Question: which of 12 crystals that contain copper reaches a density of 9.095 g/cm³, within 0.300 g/cm³? Candidates are taken one by one and calculated with PET-OMat-S in UPET 0.3.1. Below, the candidates are listed with their known mean atomic masses.

| candidate | mean atomic mass (u) |
|---|---|
| NiCu5 (R-3m) | 62.7 |
| Al3InCu2 (Fmm2) | 53.8 |
| Co2CuAg (P3m1) | 72.3 |
| CuPd3 (Pmmm) | 95.7 |
| CdCu2GeTe4 (I-42m) | 102.8 |
| ErYCu2 (Heusler) | 95.8 |
| Ni6CuAu5 (Pmm2) | 116.7 |
| CuPdSi4 (R-3m) | 47.1 |
| TlCu2Se2 (I4/mmm) | 97.9 |
| BeCu2SnSe4 (I-4) | 71.3 |
| TiTlCuN2 (P-4m2) | 68.8 |
| Ta2CoCu (P4/mmm) | 121.1 |

In previous results for crystals that contain copper, the density is mostly higher when the mean atomic mass is higher. That trend guides which candidate to try.

Candidate 1 is CuPd3. The calculation gives 10.934 g/cm³.

Since the value lies above the target, we take Co2CuAg, whose mean atomic mass is lower at 72.3 u. Its result is 9.267 g/cm³.

That matches the target 9.095 g/cm³ within the tolerance, and the search ends after two runs.